Among 12 crystals that contain aluminium, one is sought whose volume per atom equals 21.09 Å³ to within 0.60 Å³. Candidates are calculated in turn with PBE+D3(BJ), using VASP.

The candidates, together with their known mean atomic mass, are as follows:

```
candidate,mean atomic mass (u)
AlGaB2N4 (P-6m2),21.8
AlIn4SbAs4 (I-4),90.8
AlGaSbP (P3m1),62.4
AlInSbN (R3m),69.4
Li3Al2GaS6 (C2),28.1
AlGaO3 (R3c),28.9
Al2Ag2Se3S (P3m1),67.3
Al8Te2Se5S (Pm),56.1
Al2B4SbN5 (P-3m1),24.1
AlAuBr2Cl2 (Cm),75.8
Al3Ga5S8 (P3m1),42.9
Al2CdSiO6 (P-3m1),29.0
```

For crystals that contain aluminium, previous results indicate that the volume per atom is mostly larger where the mean atomic mass is higher. The choice of the next candidate is based on this trend.

The first calculation concerns AlGaO3, and the result is 9.21 Å³. A higher mean atomic mass is called for, as the last value was too low. For Al2Ag2Se3S, with a mean atomic mass of 67.3 u, the calculation gives 23.65 Å³. A straight line through the preceding two results points to a mean atomic mass of about 60.5 u. The candidate nearest this value is AlGaSbP (62.4 u), for which 24.52 Å³ is obtained. The result for AlGaSbP moved away from the target, contrary to the rule of thumb. The mean atomic mass is therefore not the only factor, and the search continues. As the result exceeds the target, the next candidate should have a lower mean atomic mass. Al8Te2Se5S, with 56.1 u, gives 25.80 Å³. This runs counter to the guiding tendency: Al8Te2Se5S is further from the target than before. The mean atomic mass accounts for the result only in part, and the search continues. As the result exceeds the target, the next candidate should have a lower mean atomic mass. Al3Ga5S8, with 42.9 u, gives 21.35 Å³. Since this result is within the tolerance, the crystal in question is the one looked for.